Out of 10 crystals of space group Pmn2_1 that contain germanium, which one has a formation energy of -0.1098 eV/atom within 0.0200 eV/atom? Candidates are calculated one at a time with PBEsol in VASP to answer this. From earlier calculations, the volume per atom of each candidate is already known:

```
candidate   volume per atom (Å³)
VNiSiGe                     12.6
Ti2Ag2SiGe                  15.8
CoNiGe2                     12.9
PdRuSiGe                    14.4
Pd2SiGe                     15.2
Pt2SiGe                     15.5
AuRuGe2                     16.1
Ni2SiGe                     12.5
Ge7C                        19.7
GeSnO4                      10.8
```

Earlier results for crystals of space group Pmn2_1 that contain germanium show that those with a larger volume per atom mostly have a higher formation energy, which helps guide the choice of the next candidate. First up is CoNiGe2, with a result of -0.3487 eV/atom. Being too low, this calls for a candidate with a volume per atom that is larger. PdRuSiGe, at 14.4 Å³, gives -0.5468 eV/atom. This is a step away from the target for PdRuSiGe, which the rule of thumb did not predict, so the volume per atom is not the whole story. The search continues with the remaining candidates. Being too low, this calls for a candidate with a volume per atom that is larger. AuRuGe2, at 16.1 Å³, gives -0.1131 eV/atom. This is the crystal we were looking for, so the search stops here.